Screening crystals of space group Pmm2 that contain nitrogen for a specified density of states near the Fermi level

The search covers 8 crystals of space group Pmm2 that contain nitrogen, of which one with a density of states near the Fermi level of 0.21 states/eV per atom, to within 0.01 states/eV per atom, is required. Each candidate is calculated individually with r2SCAN in VASP. Prior to these calculations, all structures were relaxed with rev-vdW-DF2. For each candidate, the mean atomic mass is already available and is listed below.

| candidate | mean atomic mass (u) |
|---|---|
| Al2B2PN3 | 18.6 |
| InBSbN | 65.3 |
| GaBSbN | 54.1 |
| InB3N4 | 25.4 |
| Al2B2AsN3 | 24.1 |
| AlBSbN | 43.4 |
| AlB3Sb2N2 | 41.4 |
| B3SbN4 | 26.3 |

For crystals of space group Pmm2 that contain nitrogen, earlier results suggest that a higher mean atomic mass usually accompanies a higher density of states near the Fermi level, and the candidates are chosen with this in mind. The first calculation, for Al2B2PN3, gives a density of states near the Fermi level of 0.15 states/eV per atom. The result lies below the target. A candidate with a higher mean atomic mass is therefore selected, namely B3SbN4, at 26.3 u, and its calculation yields 0.20 states/eV per atom. This identifies the crystal sought, and the search concludes after two runs.